How the strain along [1-100] under uniaxial stress can be chosen to give VAsBr (P3m1) a set uniaxial stress

We now ask at which strain along [1-100] under uniaxial stress the uniaxial stress of VAsBr (P3m1) reaches 0.98 GPa, to within 0.08 GPa, and we answer this with calculations using PBE+D3(BJ) in VASP 6.6.1. Here the choice is limited: a run can be performed at -2, -1, +1 and +2 %, and at no other setting.

We begin at +2 %, where the calculation yields 1.13 GPa.

We know that more stretching needs more tensile stress. With the current value too high, this points us toward -1 %, and the run there gives -0.85 GPa.

The results at -1 % and +2 % bracket the target. We therefore run at +1 %, between the two, and obtain 0.71 GPa.

Between the neighbouring settings +1 % and +2 % the result passes through the target of 0.98 GPa, but neither of them lands within the tolerance. The best we can offer is +2 %, at 1.13 GPa. A straight line through the two results suggests that the target corresponds to roughly +1.6 %.

The table below collects all of the runs just described, listed in the order in which they were carried out.

```
strain (%)  uniaxial stress (GPa)
2                            1.13
-1                          -0.85
1                            0.71
```